## NbB2 (P6/mmm): locating a target volume per atom as a function of biaxial strain in the (11-20) plane

For NbB2 (P6/mmm), the biaxial strain in the (11-20) plane yielding a volume per atom of 9.51 Å³ to within 0.01 Å³ is sought. CHGNet 0.3.0 calculations with the chgnet package are used for this purpose. Only the settings -1, 0, +1 and +2 % were accessible to the calculations.

The first run, at 0 %, gives 9.42 Å³. The value obtained so far was too low. Since stretching a crystal usually gives it more volume, the search was moved to +1 %, where 9.46 Å³ was obtained. Linear estimation based on the last two runs gives a setting of about +2.2 %. The run at +2 %, the closest available, results in 9.51 Å³. The tolerance is therefore satisfied, and the search was completed after three runs.